The target was an elastic constant C33 of 288.53 GPa, within 5.00 GPa, among 9 crystals that contain nickel. Calculations used MACE-MPA-0 in MACE, one candidate at a time. Values of volume per atom for all candidates were available from earlier calculations and are tabulated below.

\begin{tabular}{lrr}
\hline
candidate & structure & volume per atom (Å³) \\
\hline
Co6NiPtSi8 & R3 & 11.3 \\
NiCu2Ir & P3m1 & 12.6 \\
MnNi9PdPt & P4mm & 11.9 \\
Al4Ni3Pt & R3 & 13.0 \\
Fe9Ni2Pt & P4/mmm & 12.2 \\
In2Ni3Pd & P-6m2 & 16.7 \\
Ni3Ag3Sn2 & P4mm & 16.2 \\
Hf2NiRu & P4/mmm & 16.6 \\
Al7Co2Ni2Cu4 & P3m1 & 14.1 \\
\hline
\end{tabular}

Earlier results for crystals that contain nickel showed that those with a larger volume per atom mostly had a lower elastic constant C33. This trend guided the choice of candidates.

1. First, Fe9Ni2Pt was calculated. Its elastic constant C33 came out as 221.47 GPa.
2. Too low. A smaller volume per atom was sought, and Co6NiPtSi8, at 11.3 Å³, gave 372.08 GPa.
3. The last two results, joined by a straight line, pointed to a volume per atom of about 11.8 Å³. Among the remaining crystals, MnNi9PdPt was closest at 11.9 Å³, giving 264.95 GPa.

The search ended without a match. Based on the results so far and the rule that guided the search, the wanted crystal was expected to have a volume per atom between 11.3 Å³ and 11.9 Å³, but no untried candidate fell in that range. The closest result was that of MnNi9PdPt, at 264.95 GPa.